Problem: at which biaxial strain in the (100) plane does the volume per atom of Bi2SeO5 (Aem2) reach 16.076 Å³, to within 0.040 Å³? This is answered by calculations with rev-vdW-DF2 in VASP. We may carry out runs at -4.5, -3, -1.5 and 0 % and at no intermediate or additional settings.

A first calculation at -3 % yields 15.528 Å³. The current result is too low. Given that stretching a crystal usually gives it more volume, 0 % is the sensible next choice, and it yields 16.076 Å³. That is close enough to the target, so we stop here.